Using GPAW 26.7.0 with LDA, we search for the pressure at which Zn4TeSe2S (Pmm2) reaches a density of 5.582 g/cm³, within 0.010 g/cm³. Calculations are available only at the following settings: 0, 1, 2 and 4 GPa.

Our starting point is 0 GPa, which gives 5.505 g/cm³. The value so far is too low. Since pressure raises the density, the next setting should lie on the side this indicates, so we try 1 GPa. It gives 5.581 g/cm³. The result lies within the tolerance, so no further runs are needed.